The share of Zn replaced by In at which the distance to the site's neighbours of MgZn2O3 (Cm) reaches 2.1700 Å, within 0.0080 Å, is sought. It is determined by calculations with PET-OMat-S in UPET 0.3.1. Only the settings 0, 8.33, 12.5 and 25 % can be used for runs.

At 8.33 %, a value of 2.1149 Å is obtained. This is too low. Since one run does not show which direction to take, a second run is made at 12.5 %, giving 2.1437 Å. The result moved toward the target without reaching it. Continuing to 25 % gives 2.1715 Å. The result agrees with the target, 2.1700 Å, to within the tolerance. The search is therefore stopped. Interpolating between the runs, a value of exactly 2.1700 Å is expected at about 24.33 %.